We want to know at which biaxial strain in the (0001) plane the band gap of PtSnS4 (P3m1) reaches 0.67 eV, within 0.01 eV. We answer this with LDA calculations in GPAW 26.7.0. The atomic positions and cell shapes had already been relaxed with rev-vdW-DF2, not with the method used for these calculations. Runs are available at -3, -2, -1 and 0 % and at no other settings.

We begin at 0 % and obtain 0.59 eV. With the starting setting at the edge of what is available and its result below the target, the search can only proceed in one direction. It moves to -2 %, where the calculation returns 0.74 eV. At -1 %, the available setting closest to the linear estimate of -1.1 % from the last two runs, the result is 0.67 eV. The result is close enough to the target of 0.67 eV, and no further runs are needed.